Here the task is to find, among 10 crystals that contain zirconium, a crystal whose volume per atom is 15.88 Å³, with a tolerance of 0.20 Å³. Each candidate is calculated separately with PBEsol, running Quantum ESPRESSO. Each candidate comes with a known mean atomic mass, given in this table.

<table>
<tr><th>candidate</th><th>mean atomic mass (u)</th></tr>
<tr><td>BaY2Zr (P-6m2)</td><td>101.6</td></tr>
<tr><td>ZrTaSi2 (P2_1/m)</td><td>82.1</td></tr>
<tr><td>Sr2ZrNbO6 (P4/mmm)</td><td>45.5</td></tr>
<tr><td>CaZrAl2O6 (P4/mmm)</td><td>28.1</td></tr>
<tr><td>Zr3GeO8 (P-43m)</td><td>39.5</td></tr>
<tr><td>ZrCo2Si2 (I4/mmm)</td><td>53.1</td></tr>
<tr><td>ZrSi3C4 (R3m)</td><td>27.9</td></tr>
<tr><td>Zr2TiVSi4 (Pmm2)</td><td>49.2</td></tr>
<tr><td>Zr2HfNbO8 (Pmm2)</td><td>48.5</td></tr>
<tr><td>Zr4NbN5 (R-3m)</td><td>52.8</td></tr>
</table>

Earlier results tell me that, for crystals that contain zirconium, the volume per atom mostly follows the mean atomic mass. This guides which candidate I try next. My first choice is ZrSi3C4, with a result of 11.67 Å³. The result is too low. The next candidate should have a higher mean atomic mass, so I take Sr2ZrNbO6, with 45.5 u, and obtain 13.53 Å³. That is too low, so I turn to a crystal with a higher mean atomic mass: ZrCo2Si2, at 53.1 u. It gives 13.13 Å³. Contrary to what the rule of thumb suggests, ZrCo2Si2 is further from the target than before. The mean atomic mass alone does not settle the matter, so I go on. Since the value lies below the target, I choose a crystal with a higher mean atomic mass. This is ZrTaSi2 (82.1 u), which gives 16.02 Å³. The result lies within the tolerance of the target, which makes this the crystal I wanted.